Calculations with PBE+D3(BJ) in GPAW were used to find the biaxial strain in the (0001) plane at which the mean nearest-neighbour distance of Ga3InSe3S (P3m1) is 2.5074 Å, within 0.0010 Å. The setting can only take the values -1.6, -0.8, 0, +0.8 and +1.6 %.

A first run at 0 % yields 2.4944 Å. Current result: too low. Stretching a crystal usually moves its atoms apart, so the correction points one way, and +0.8 % is the next run. It gives 2.5013 Å. A straight line through the last two runs hits the target at about +1.51 %. The nearest available setting is +1.6 %, which gives 2.5078 Å. This meets the target within the tolerance. Total: three runs.